**Step by step: reaching a chosen bulk modulus in MgAg (CsCl type) by changing the share of Mg replaced by Li**

Here we search for the share of Mg replaced by Li that gives MgAg (CsCl type) a bulk modulus of 50.2 GPa, with a tolerance of 1.0 GPa, by running PBEsol calculations in VASP 6.6.1. Runs are available at 0, 33.3, 66.7 and 100 % and at no other settings.

A first calculation at 33.3 % yields 65.0 GPa.

Since the value is too high and one run gives no direction, we probe at 100 %. This gives 49.8 GPa.

This is within the tolerance of the target, so the search ends here after two runs.

An interpolation between the runs puts the exact target of 50.2 GPa at about 98.2 %.